Looking for a mean nearest-neighbour distance of 2.011 Å within 0.030 Å among 14 crystals of space group I4/mcm, calculating one candidate at a time with PBEsol in Quantum ESPRESSO 7.5.

The candidates with their known mean atomic mass:

\begin{tabular}{lr}
\hline
candidate & mean atomic mass (u) \\
\hline
Ti2Fe & 50.5 \\
BaZrO3 & 55.3 \\
SrMnO3 & 38.1 \\
Ni2B & 42.7 \\
SnPbO3 & 74.8 \\
Ta2Ni & 140.2 \\
In2Ni & 96.1 \\
MgMnO3 & 25.4 \\
SrTaO3 & 63.3 \\
CoSn2 & 98.8 \\
Ta2B & 124.2 \\
LaAlO3 & 42.8 \\
TiSn2 & 95.1 \\
PbS2 & 90.4 \\
\hline
\end{tabular}

Earlier results for crystals of space group I4/mcm show that those with a higher mean atomic mass mostly have a larger mean nearest-neighbour distance, which helps pick the next candidate.

We started with Ta2Ni. Its mean nearest-neighbour distance comes out at 2.542 Å.

Too high, so we chose SnPbO3, with a lower mean atomic mass of 74.8 u. It gives 2.171 Å.

A straight line through the last two results puts the target at a mean atomic mass of about 46.6 u. Of those left, LaAlO3 (42.8 u) is closest, and it gives 2.024 Å.

That settles it: this is the crystal we were looking for.